### CoNiSiGe (Pmn2_1): biaxial strain in the (001) plane required for a target mean nearest-neighbour distance

Calculations with PBE in GPAW determine at which biaxial strain in the (001) plane the mean nearest-neighbour distance of CoNiSiGe (Pmn2_1) reaches 2.2847 Å within 0.0010 Å. Runs exist for -3.6, -2.4, -1.2 and 0 % and for no other setting.

The calculation at 0 % comes first and gives 2.3097 Å. -1.2 % is chosen next because the value is too high and stretching a crystal usually moves its atoms apart. It gives 2.3020 Å. From a straight line through the last two results, the target lies at about -3.9 %. We run at -3.6 %, the nearest setting available, and obtain 2.2847 Å. This meets the target within tolerance, which ends the search.